The target is a volume per atom of 13.695 Å³ for IrRu3 (Imm2), with a tolerance of 0.030 Å³. The setting varied is the biaxial strain in the (100) plane. Each run uses PBEsol in Quantum ESPRESSO. Runs were possible only at the settings -1.6, -0.8, 0, +0.8 and +1.6 %.

A first calculation at 0 % returns 13.476 Å³. The value obtained so far is too low. Since stretching a crystal usually gives it more volume, the search moves to +0.8 %. This run gives 13.627 Å³. The last step went the right way but not far enough. The next run is at +1.6 %, further on. It gives 13.783 Å³. No setting meets the target of 13.695 Å³. The neighbouring settings +0.8 % and +1.6 % give results on either side of it, but neither lies within the tolerance. The closer of the two is +0.8 %, with 13.627 Å³. A straight line between the two results reaches the target at about +1.15 %.